A search of films that contain oxygen for a given electron affinity

Which of 15 films that contain oxygen has an electron affinity of 5.334 eV, within 0.100 eV? The electron affinity is calculated for one candidate at a time with LDA in CP2K 2026.2. The geometries come from a prior relaxation with PBE, a method other than the one used for the properties. The band gap of each candidate is known from earlier calculations and is listed in the table below.

\begin{tabular}{lrrr}
\hline
candidate & crystal structure & film & band gap (eV) \\
\hline
Ga2O3(100) & C2/m & 6.1 Å & 1.9 \\
GeSnO4(100) & P-42\_1m & 4.7 Å & 2.0 \\
Sc4Se2SO3(100) & C2 & 4.4 Å & 1.6 \\
SnSiO4(010) & Cmmm & 9.8 Å & 1.1 \\
CO2(100) & P4\_12\_12 & 4.1 Å & 4.7 \\
Mg3Zn4Cd2O9(010) & – & 15 Å, Cd at the surface & 0.8 \\
Mg2ZnO3(001) & Immm & 13.6 Å & 1.2 \\
SiO2(010) & Pna2\_1 & 14.2 Å & 4.3 \\
AlInO3(11-20) & R3c & 7.8 Å & 1.6 \\
MgTi2O5(001) & Cmcm & 15.2 Å & 2.0 \\
TiZnO3(0001) & R-3 & 18.8 Å & 3.0 \\
Y2O3(0001) & R-3c & 7.6 Å & 2.8 \\
NaVO3(001) & C2/c & 11.2 Å & 2.8 \\
Ag2O(111) & Pn-3m & 11.1 Å & 0.3 \\
ZrTiPb2O6(010) & Amm2 & 8.0 Å & 2.4 \\
\hline
\end{tabular}

Earlier results for films that contain oxygen show that those with a larger band gap mostly have a smaller electron affinity. This guides the choice of the next candidate.

Starting with Sc4Se2SO3(100), the calculated electron affinity is 3.974 eV. Since the value is too low, the next crystal should have a smaller band gap. The choice is Ag2O(111), at 0.3 eV, and it yields 5.272 eV. With this the search is complete. This crystal meets the target of 5.334 eV within the tolerance.